Task: find which of 11 films that contain aluminium has a band gap of 0.95 eV, within 0.10 eV. The band gap is calculated for one candidate at a time with PBE in the unnamed plane-wave code.

The table lists the mean nearest-neighbour distance for each candidate, taken from earlier calculations.

| candidate | crystal structure | film | mean nearest-neighbour distance (Å) |
|---|---|---|---|
| NbAlO4(100) | C2/m | 17.5 Å | 1.87 |
| Al3InSb2P2(010) | Cm | 6.3 Å | 2.47 |
| ScAlMgO4(11-20) | R3m | 8.2 Å | 1.91 |
| Al2CoRh(110) | P4/mmm | 10.4 Å | 2.48 |
| LaAl3Ag(100) | I4mm | 6.6 Å | 2.74 |
| Al3Cu4AgPt2(010) | Cm | 4.2 Å | 2.50 |
| AlAgTe2(11-20) | R-3m | 6.1 Å | 2.78 |
| Al5GaAs6(10-10) | P31m | 12.1 Å | 2.45 |
| AlN(10-10) | wurtzite | 10.8 Å | 1.85 |
| Sc3Al2N5(100) | C2/m | 13.9 Å | 2.04 |
| Y2AlSi2(100) | Immm | 12.2 Å | 2.68 |

Within films that contain aluminium, candidates with a larger mean nearest-neighbour distance have mostly shown a smaller band gap in earlier results, which directs the selection.

Al2CoRh(110) comes first and gives 0.00 eV. Since the value is too low, the next candidate is Sc3Al2N5(100), whose mean nearest-neighbour distance is smaller (2.04 Å). Result: 0.98 eV. The search stops here, since this crystal matches 0.95 eV.